This problem asks for the shear strain between [100] and [001] that brings the static permittivity of ZrO2 (P4_2/nmc) to 50.5, within 0.4. Each run is a PBEsol calculation in the unnamed plane-wave code. The settings for which runs can be made are limited to 0, +1.5, +3 and +4.5 %. Values between or beyond these cannot be calculated.

A first run is made at +4.5 %. It gives 44.3. The first run, at the extreme setting, gave a value that was too low, which leaves only one direction open. The run at +3 % comes next and yields 47.9. Drawing a straight line through the last two points puts the target near +1.9 %. The next run is therefore made at +1.5 %, the nearest available setting, and gives 50.4. At +1.5 %, the value of 50.4 meets the target of 50.5, and the search is complete after three runs.